At which biaxial strain in the (100) plane does the in-plane stress of W3Mo2C5 (Cm) reach 11.50 GPa, within 1.00 GPa? PBEsol calculations in VASP are used to find out. Runs are restricted to -1.5, -0.75, +0.75 and +1.5 %, with no intermediate settings possible.

The first run, at +0.75 %, gives 6.16 GPa. The search moves to +1.5 %, because the value is too low and more stretching needs more tensile stress. The result there is 11.99 GPa. This meets the target within the tolerance, which ends the search. Exactly 11.50 GPa would lie at about +1.437 %, interpolated between the runs.